This experiment determines, with PBE+D3(BJ) in VASP 6.6.1, the biaxial strain in the (010) plane at which WMo3Se8 (Imm2) has a density within 0.01 g/cm³ of 7.83 g/cm³. Calculations can be carried out at the following settings only: -0.8, 0, +0.8 and +1.6 %.

The first run is made at 0 % and gives 7.72 g/cm³.

The current result is too low. It is known that stretching a crystal usually lowers its density, so the search moves to -0.8 %, where the value is 7.82 g/cm³.

The value is within the tolerance, which ends the search after two runs.